### Finding a suitable Debye temperature among crystals of space group P2_1/m

This search looked for a crystal among 11 crystals of space group P2_1/m with a Debye temperature of 275.6 K, within 20.0 K. The Debye temperature was computed one candidate at a time, with PBEsol in the unnamed code.

Earlier calculations had given the mean nearest-neighbour distance for each candidate, as shown in the following table.

| candidate | mean nearest-neighbour distance (Å) |
|---|---|
| InAu3BiSb | 2.81 |
| Ge2SnN4 | 1.87 |
| Bi4SeS5 | 2.69 |
| TiSnO3 | 1.89 |
| Th2BrN2Cl | 2.62 |
| SrAgBiSe3 | 2.83 |
| Si2GeN4 | 1.75 |
| Mg2ZnO3 | 2.10 |
| Mg2CdO3 | 2.13 |
| Sr2ZnBiP | 2.62 |
| La2Si2O7 | 1.76 |

Among crystals of space group P2_1/m, a larger mean nearest-neighbour distance had mostly come with a lower Debye temperature in earlier results, so this trend was followed when picking candidates.

I started with Mg2CdO3, which gave 587.6 K. To bring the value down, a candidate with a larger mean nearest-neighbour distance was needed. The choice was Bi4SeS5, at 2.69 Å, and its result was 181.2 K. The value was too low. The next candidate therefore had a smaller mean nearest-neighbour distance: Th2BrN2Cl, with 2.62 Å, which gave 279.3 K. The result was within the tolerance, so this crystal was the one looked for.